Which of 12 crystals that contain tungsten has an effective electron mass of 1.51 mₑ, within 0.05 mₑ? The effective electron mass is calculated for one candidate at a time with PBEsol in CP2K. For each candidate, the band gap from earlier calculations is as follows.

```
candidate        band gap (eV)
ZrWO5 (Pm)               0.761
W3GeSn2O15 (Cm)          2.000
W3Ge2SnO15 (Cm)          1.839
TiWO5 (Pmc2_1)           2.264
ZrCu2WO6 (R-3)           0.486
WGeO5 (Cm)               2.025
BaW2S6 (C2/m)            0.519
Ba2WMoO8 (I-4)           4.149
BaSrCaWO6 (I-4)          3.082
ZnWO4 (P2/c)             2.808
WMoO6 (P42_12)           0.467
AlCuW2O8 (C2/c)          0.824
```

Among crystals that contain tungsten, a larger band gap has mostly gone with a larger effective electron mass in earlier results. The choice of candidates follows this rule.

1. Calculation begins with W3Ge2SnO15, whose effective electron mass is 1.68 mₑ.
2. To lower the result, AlCuW2O8, with a smaller band gap of 0.824 eV, is calculated next: 1.53 mₑ.

This meets the target of 1.51 mₑ within the tolerance, so the crystal is the one looked for.